## The pressure at which Ga4SbAsP2 (I-4) attains a specified mean nearest-neighbour distance

This brief records a search for the pressure that brings the mean nearest-neighbour distance of Ga4SbAsP2 (I-4) to 2.3887 Å, to within 0.0020 Å, using PBEsol as implemented in VASP. Only the settings 0, 1.5, 3 and 4.5 GPa are accessible to the calculations.

A first calculation is made at 3 GPa, with the result 2.3746 Å.

At this stage the result is too low. It is known that pressure usually brings the atoms closer together. The search therefore moves to 1.5 GPa, where the value is 2.3894 Å. This lies within the tolerance, and the search ends here.